Tuning TiSi2GeO8 (P-1) to a set volume per atom through the pressure

For TiSi2GeO8 (P-1), the pressure is changed until the volume per atom comes to 8.763 Å³, within 0.020 Å³. Method: rigid-ion Morse. Program: LAMMPS. Runs are available only at 0, 4, 8, 12 and 16 GPa.

At 0 GPa, the first run gives 9.125 Å³.

Current value: too high. It is known that pressure lowers the volume per atom. That points to 8 GPa, which gives 8.879 Å³.

By a straight line through the last two results, the target lies near 11.8 GPa. So the next run is at 12 GPa. It gives 8.769 Å³.

That is close enough to 8.763 Å³. Search done after three runs.